We require a crystal, from 9 crystals of space group P6_3/mmc, whose minimum direct gap is 0.94 eV (tolerance 0.06 eV). Each candidate is calculated in turn with GPAW at the LDA level.

The table below lists the volume per atom of every candidate, as obtained in earlier calculations.

| candidate | volume per atom (Å³) |
|---|---|
| LiNbO2 | 9.139 |
| NaNbS2 | 16.940 |
| K2Te | 33.643 |
| LiNbS2 | 14.979 |
| KNbS2 | 18.864 |
| Li3Sb | 18.447 |
| ScInSe3 | 25.334 |
| LuGaO3 | 11.749 |
| Na3P | 21.850 |

For crystals of space group P6_3/mmc, previous results indicate that the minimum direct gap is mostly smaller where the volume per atom is larger. The choice of the next candidate follows this trend.

We began with KNbS2, which gives 1.47 eV.

Being too high, this points towards a larger volume per atom. The candidate ScInSe3, with a volume per atom of 25.334 Å³, gives 0.15 eV.

The straight line through the two latest results meets the target at a volume per atom of about 21.462 Å³. Among the remaining crystals Na3P, with 21.850 Å³, is closest, and its result is 0.51 eV.

Outcome: no match found. The guiding rule, taken together with the results so far, places the volume per atom of the required crystal between 18.864 Å³ and 21.850 Å³. No untried candidate lies in that interval. Closest result recorded: Na3P, with 0.51 eV.